### Setting the mean nearest-neighbour distance of LaYSiGeO7 (P1) through the biaxial strain in the (010) plane

The goal is a mean nearest-neighbour distance of 1.800 Å for LaYSiGeO7 (P1), within 0.001 Å. We look for the biaxial strain in the (010) plane that gives it. The runs use PBEsol in the unnamed plane-wave code. The catch is that runs exist for 0, +1.2, +2.4 and +3.6 % and for nothing in between.

The search begins at 0 %, which gives 1.796 Å.

Right now we are too low. From physics, stretching a crystal usually moves its atoms apart. So the next run should use +2.4 %. That run gives 1.805 Å.

The last two runs define a straight line. That line reaches the target around +1.1 %. So we go to +1.2 %, which gives 1.800 Å.

That is close enough to the target. The search took three runs.